The task is to find, among 11 crystals of space group Immm that contain nitrogen, a crystal whose bulk modulus is 226.15 GPa. A deviation of 2.00 GPa is allowed. The calculations use r2SCAN in the unnamed code, one crystal after another.

We already know the mean nearest-neighbour distance of every candidate from earlier calculations. The values are as follows.

| candidate | mean nearest-neighbour distance (Å) |
|---|---|
| Lu2YN3 | 2.37 |
| Sc4InN5 | 2.24 |
| YSc4N5 | 2.25 |
| Sc4AlN5 | 2.18 |
| Sc3Ga2N5 | 2.15 |
| Sc2InN3 | 2.24 |
| YSc2N3 | 2.27 |
| AlIn2N3 | 2.17 |
| Sc3Al2N5 | 2.11 |
| Y2AlN3 | 2.23 |
| Sc4GaN5 | 2.20 |

What do earlier results tell us? For crystals of space group Immm that contain nitrogen, the bulk modulus is mostly lower when the mean nearest-neighbour distance is larger. We pick candidates with this in mind.

We start with Sc4InN5. The result is 207.05 GPa. The value is below the target. The next candidate should have a smaller mean nearest-neighbour distance. We take Sc3Ga2N5, whose mean nearest-neighbour distance is 2.15 Å. The result is 219.65 GPa. Too low. We move to a smaller mean nearest-neighbour distance and choose Sc3Al2N5 (2.11 Å). This gives 230.64 GPa. The results so far and the search rule place the wanted mean nearest-neighbour distance between 2.11 Å and 2.15 Å. None of the untried candidates has a mean nearest-neighbour distance in that range. The closest result was that of Sc3Al2N5, at 230.64 GPa. The search ends here after three runs.